**Finding the pressure that gives ZnBe2Al2Ni (Pm) its wanted volume per atom**

Calculations with PBE in VASP 6.6.1 tell us at which pressure the volume per atom of ZnBe2Al2Ni (Pm) equals 12.0 Å³ within 0.1 Å³. The available runs use 0, 4, 8 and 12 GPa, and nothing lies in between.

Starting at 8 GPa, we find 12.3 Å³.

The current result is too high. Since pressure lowers the volume per atom, the next run moves to 12 GPa, which gives 11.9 Å³.

The search ends here, since the result matches 12.0 Å³ within the tolerance.